**Using pressure to adjust the change in volume per atom of GaB3N4 (Imm2)**

Our task is to find the pressure that brings the change in volume per atom of GaB3N4 (Imm2) to -9.46 %, within 0.40 %. Each trial is a calculation with PET-OMAD-S+D3(BJ), run in UPET 0.3.1. Not every setting can be computed. The runs are limited to 2, 4, 6 and 8 GPa.

The first run, at 6 GPa, gives -12.20 %.
The result is too low, but one point alone does not show the direction. A second run at 4 GPa gives -9.67 %.
This meets the target of -9.46 % within the tolerance. The search took two runs.